# Finding the pressure that gives CrSb (NiAs type) a target density of states near the Fermi level

We look for the pressure at which CrSb (NiAs type) has a density of states near the Fermi level of 0.726 states/eV per atom, within 0.006 states/eV per atom, and run LDA calculations in VASP to find it. A run is possible at 0, 5, 10 and 15 GPa, and at no setting in between or beyond.

We start at 15 GPa and obtain 0.776 states/eV per atom. A value that is too high at the outermost setting leaves only one direction open. The search therefore tries 5 GPa next and obtains 0.708 states/eV per atom. With the target between the values at 5 GPa and 15 GPa, we try 10 GPa next. It gives 0.738 states/eV per atom. No setting meets the target. The results at 5 GPa and 10 GPa, two neighbouring settings, bracket 0.726 states/eV per atom, but neither lies within the tolerance. The closest is 10 GPa, with 0.738 states/eV per atom, and a straight line between the two results reaches the target at about 8.0 GPa.